The goal is a band gap of 1.7 eV, with a tolerance of 0.2 eV. We go through 8 crystals of four elements one at a time and calculate the band gap with r2SCAN in VASP 6.6.1. A relaxation with PBEsol precedes these calculations and supplies the crystal structures. We already know the mean atomic mass of each candidate. The values follow.

```json
[
  {"candidate": "Mn2CoAuGe2", "structure": "P-6m2", "mean atomic mass (u)": 85.2},
  {"candidate": "Mg3Hg3Se4S2", "structure": "Cm", "mean atomic mass (u)": 87.9},
  {"candidate": "Ti2GaCuS6", "structure": "R3", "mean atomic mass (u)": 42.1},
  {"candidate": "NiPt2IrSi4", "structure": "Pm", "mean atomic mass (u)": 94.2},
  {"candidate": "BaCaZr2O6", "structure": "Amm2", "mean atomic mass (u)": 45.6},
  {"candidate": "Sr2NiTeO6", "structure": "C2/m", "mean atomic mass (u)": 45.8},
  {"candidate": "Bi2Sb2P3Cl3", "structure": "Cm", "mean atomic mass (u)": 86.1},
  {"candidate": "MgSc4ZnO8", "structure": "F-43m", "mean atomic mass (u)": 28.4}
]
```

For crystals of four elements, earlier results indicate that the mean atomic mass and the band gap mostly move in opposite directions. The search therefore picks candidates by their mean atomic mass. For the first candidate, BaCaZr2O6, the calculation yields a band gap of 3.9 eV. To bring the result down toward the target, we choose a higher mean atomic mass: Bi2Sb2P3Cl3 with 86.1 u, giving 0.0 eV. The result lies below the target. We move to a lower mean atomic mass and take Sr2NiTeO6 (45.8 u), which yields 1.7 eV. This meets the target of 1.7 eV, and the search stops after three runs.